Which of 8 crystals that contain copper has a volume per atom of 16.33 Å³, to within 0.50 Å³? We calculate the volume per atom with PBEsol in VASP, one candidate at a time. For each candidate the mean atomic mass is known in advance, as shown in the following table.

\begin{tabular}{lr}
\hline
candidate & mean atomic mass (u) \\
\hline
LiCu2 (P6/mmm) & 44.7 \\
Al2NiCu2 (R3m) & 47.9 \\
LiCuO (I4/mmm) & 28.8 \\
AlInCu2Se4 (P-3m1) & 73.1 \\
CdCu2SnTeS3 (Cm) & 72.7 \\
Cd2CuAg3Sn2Se8 (C2) & 92.6 \\
Sr2Tl2CuO6 (Cmce) & 67.6 \\
LiLu4CuAg2S8 (Cm) & 77.7 \\
\hline
\end{tabular}

We choose with a rule drawn from earlier results for crystals that contain copper: a higher mean atomic mass mostly means a larger volume per atom.

1. Our first choice is Al2NiCu2. Its volume per atom is 12.54 Å³.
2. Since this falls short, we choose a candidate with a higher mean atomic mass, namely Sr2Tl2CuO6 (67.6 u). Its result is 14.34 Å³.
3. From a straight line through the last two results, the target should lie at a mean atomic mass of about 89.4 u. Among the remaining crystals, Cd2CuAg3Sn2Se8 is closest with 92.6 u. Its result is 26.39 Å³.
4. A linear estimate based on the last two results suggests a mean atomic mass of about 71.7 u. We therefore calculate CdCu2SnTeS3, whose mean atomic mass of 72.7 u is the nearest remaining, and find 22.71 Å³.

The search ends without a match. On the results so far and the rule guiding the search, the crystal sought should have a mean atomic mass between 67.6 u and 72.7 u, yet none of the untried candidates falls in that range. The closest result was that of Sr2Tl2CuO6, at 14.34 Å³.